# Which biaxial strain in the (001) plane brings the band gap of Ba4Zr3SnO12 (P4/mmm) to a set value?

For Ba4Zr3SnO12 (P4/mmm), find the biaxial strain in the (001) plane that gives a band gap of 2.80 eV, to within 0.01 eV. You compute each setting with vdW-DF-cx in SIESTA. Before these calculations, another method, PBEsol, relaxed the structures. Only the settings -2, -1, 0, +1 and +2 % are available for runs.

At -1 %, the first calculation yields 2.74 eV. The result falls short of the target. A second run at 0 % shows the direction and gives 2.67 eV. The last two runs, joined by a straight line, suggest about -1.9 %. The closest available choice is -2 %, and it yields 2.80 eV. With this result the search is complete.